### Searching among crystals that contain gallium for a target shear modulus

I searched 11 crystals that contain gallium for one with a shear modulus of 70.2 GPa, allowing 2.0 GPa either way. The shear modulus of each candidate came from a separate PET-MAD-S 1.6 calculation in UPET.

Here is the mean nearest-neighbour distance of each candidate, taken from earlier calculations:

```
candidate     structure  mean nearest-neighbour distance (Å)
GaInS2           P4/mmm                                 2.72
AlGa2P2N             Cm                                 2.08
AlGaPN             Pmm2                                 2.07
AlGa2SbN2            Cm                                 2.07
GaIn2B3Sb6         P3m1                                 2.43
AlGa2Sb2N         I-4m2                                 2.37
Ga2In2Sb3As        Pmm2                                 2.63
Ga5GePb2           P3m1                                 2.63
Al2Ga2SbAs3        P3m1                                 2.48
Ga3InSb2P2         Fmm2                                 2.49
Ga2In2SbAsP2       P3m1                                 2.50
```

The choice is guided by earlier results for crystals that contain gallium: in those, a larger mean nearest-neighbour distance mostly came with a lower shear modulus.

For the first run I took GaIn2B3Sb6, and the result is 30.6 GPa. This is less than the target, which points toward a smaller mean nearest-neighbour distance. AlGaPN, with 2.07 Å, gives 71.2 GPa. That is close enough to 70.2 GPa, so the search stops with this crystal.